Among 11 crystals that contain fluorine, one was sought with a bulk modulus of 17.39 GPa, within 2.00 GPa. The PBEsol calculations, run in VASP 6.6.1, took one candidate at a time.

The volume per atom of the candidates had been calculated before, and the values appear in the table below.

```
candidate          structure  volume per atom (Å³)
BaLiF3      cubic perovskite                 12.37
GaF3                    R-3c                 11.72
LiMgF3      cubic perovskite                 11.52
NaScF4                  R-3m                 12.11
Sr2CdSe2F2             P-4m2                 21.77
RbSrCO3F               P-6m2                 16.44
CsF              zinc blende                 34.43
SrPbF4                  R-3m                 16.52
BaLiTeF               P4/nmm                 23.80
Rb3NaF4                Pm-3m                 20.40
Cs3KF4                 Pm-3m                 24.96
```

Earlier results for crystals that contain fluorine showed that those with a larger volume per atom mostly had a lower bulk modulus, and this guided the choice. The first candidate was Cs3KF4, with a bulk modulus of 26.92 GPa. The value was too high, pointing to a larger volume per atom. The next candidate, CsF with 34.43 Å³, gave 17.35 GPa. That was close enough to 17.39 GPa, so this crystal was the one the search had been looking for. It took two runs.